# Effect of strain along [0001] under uniaxial stress on the minimum direct gap of MgZnO2 (P-6m2), with a target value in view

I search for the strain along [0001] under uniaxial stress that brings the minimum direct gap of MgZnO2 (P-6m2) to 3.78 eV ± 0.01 eV, calculating with G0W0@PBEsol in VASP 6.6.1. The geometries come from an earlier relaxation with PBEsol. Runs are available at -0.8, 0, +0.8 and +1.6 % and at no other settings.

My first run is at 0 %. It gives 3.81 eV. This is too high. A single run does not tell me the direction, so I add a run at −0.8 % and get 3.83 eV.

The last step went the wrong way, so I try +0.8 %, on the other side. It gives 3.78 eV. This result lies within the tolerance of the target, and I stop after three runs.